At what strain along [0001] under uniaxial stress does the volume per atom of GaInS3 (R-3) reach 20.60 Å³, to within 0.02 Å³? This is answered with a series of MACE-MPA-0 calculations in MACE. Calculations can be carried out only at -1.5, -0.75, 0, +0.75 and +1.5 %, so any answer is restricted to these settings.

A first calculation at 0 % returns 20.67 Å³. Because stretching a crystal usually gives it more volume and the current value is too high, the workflow selects −0.75 % as the next setting. It returns 20.59 Å³. As this falls within the tolerance, the search is complete after two runs.